Search among crystals that contain silicon for a crystal with a specified Debye temperature

We searched 9 crystals that contain silicon for a crystal whose Debye temperature equals 462.19 K to within 30.00 K, calculating one candidate at a time with rev-vdW-DF2 in CP2K. The mean atomic mass was already known for every candidate and is listed below.

| candidate | mean atomic mass (u) |
|---|---|
| SiO2 (P6_222) | 20.03 |
| Si3Ge5Pb2 (I-4m2) | 86.18 |
| SiSn (zinc blende) | 73.40 |
| SiC3 (P-4m2) | 16.03 |
| Si3N4 (I-43d) | 20.04 |
| Si2GeSn (P-4m2) | 61.88 |
| Sc3GaSi (Pm-3m) | 46.54 |
| PtSi2 (Pnnm) | 83.75 |
| OsSi (CsCl type) | 109.16 |

Among crystals that contain silicon, earlier results showed that the Debye temperature was mostly lower where the mean atomic mass was higher, and candidates were chosen accordingly. The initial candidate, Si3Ge5Pb2, gave a Debye temperature of 264.75 K. The next candidate, SiSn, was chosen for its lower mean atomic mass of 73.40 u, because the previous value was too low. It gave 315.14 K. A straight line through the last two results placed the target at a mean atomic mass of about 36.10 u. Of the remaining candidates, Sc3GaSi came closest (46.54 u) and gave 396.60 K. According to a linear estimate, the target corresponded to a mean atomic mass of about 24.91 u. The next candidate was Si3N4 (20.04 u), which gave 1023.22 K. No further candidate was calculated. Taken together, the results and the search rule indicated mean atomic mass between 20.04 u and 46.54 u for the wanted crystal, yet no untried candidate had a value there. Of all the results, that of Sc3GaSi came closest, with 396.60 K.